The task is to find which of 11 crystals of space group P2_1/c has a mean nearest-neighbour distance of 2.295 Å, within 0.030 Å. For this, the mean nearest-neighbour distance of one candidate after another is calculated with rev-vdW-DF2, using VASP.

Before the search is started, the mean atomic mass is known for every candidate, as shown below.

\begin{tabular}{lr}
\hline
candidate & mean atomic mass (u) \\
\hline
PdPtTe4 & 135 \\
PdPtSe4 & 103 \\
PdPtS4 & 72 \\
GeSnS2 & 64 \\
CrInBr3 & 81 \\
Se & 79 \\
TeH3CCl3 & 31 \\
AuCl3 & 76 \\
Ge5O6 & 42 \\
BiBr3 & 112 \\
InBr3 & 89 \\
\hline
\end{tabular}

The choice of candidates can be guided by earlier results for crystals of space group P2_1/c. In those, the mean nearest-neighbour distance was mostly larger when the mean atomic mass was higher.

The calculation is first made for Ge5O6, giving 1.908 Å. This result is too low, so a crystal with a higher mean atomic mass is chosen next: AuCl3, whose mean atomic mass is 76 u. It gives 2.301 Å. With this crystal the target is reached, so no further candidates need to be calculated.